We look for the biaxial strain in the (001) plane that brings the minimum direct gap of LaYAl2O6 (I-42m) to 3.582 eV, within 0.020 eV, using PBE calculations in VASP. Structures had been relaxed with PBEsol before these calculations. Runs are possible only at the following settings: -3.6, -2.4, -1.2 and 0 %.

The first run, at 0 %, gives 3.702 eV. Since the first run sat at one end of the range and came out too high, only the settings on the opposite side are left. -2.4 % is next and gives 3.442 eV. A linear estimate from the last two runs gives about -1.1 %. The next run uses the nearest setting, -1.2 %, and gives 3.584 eV. The result is close enough to 3.582 eV, and the search is complete after three runs.